For Mg2SiGeN4 (Pc), the strain along [100] under uniaxial stress that gives a band gap of 3.629 eV within 0.006 eV is determined with LDA, using CP2K. Calculations can be carried out at -2, -1, 0, +1 and +2 % and at no other settings.

The initial calculation is performed at -2 % and yields 3.661 eV. The first run was made at one end of the available settings, and its value was too high. Only settings on one side remain, so 0 % was run next. It gave 3.615 eV. A straight line through the last two runs reaches the target at about -0.6 %. The nearest available setting, -1 %, gives 3.644 eV. Between the adjacent settings -1 % and 0 % the result passes 3.629 eV, but neither run is within the tolerance. The search therefore ends with no setting found. 3.615 eV, for 0 %, is the closest value, and a straight line between the two results reaches 3.629 eV at about -0.5 %.